We have 10 crystals that contain gallium and want one whose transverse speed of sound is 2.15 km/s, give or take 0.04 km/s. The transverse speed of sound is calculated with MACE 0.3.16 at the MACE-MPA-0 level, one crystal at a time.

Before we start, here is the mean atomic mass of each candidate, which is known in advance.

| candidate | mean atomic mass (u) |
|---|---|
| LiGaNi3Cu3 (Amm2) | 55 |
| CsGaCl3 (cubic perovskite) | 62 |
| AlGa3Sb3As (P3m1) | 85 |
| LaAl2Ga5O12 (R3) | 37 |
| GaIn3As4 (P3m1) | 89 |
| Y5GaN6 (P-6m2) | 50 |
| Al2Ga3Sb3As2 (R3m) | 78 |
| ScGaInN3 (Cm) | 45 |
| ScTaGa2Pd2 (Pmc2_1) | 96 |
| Al2Ga4Sb2AsP3 (Cm) | 62 |

We can use earlier results for crystals that contain gallium here: those with a higher mean atomic mass mostly have a lower transverse speed of sound, so this guides the choice.

We start with LaAl2Ga5O12, whose transverse speed of sound comes out as 3.54 km/s. The result is above the target, so the next candidate should have a higher mean atomic mass. We choose GaIn3As4, with 89 u, and get 2.12 km/s. This lies within the tolerance, so we have found our crystal after two runs.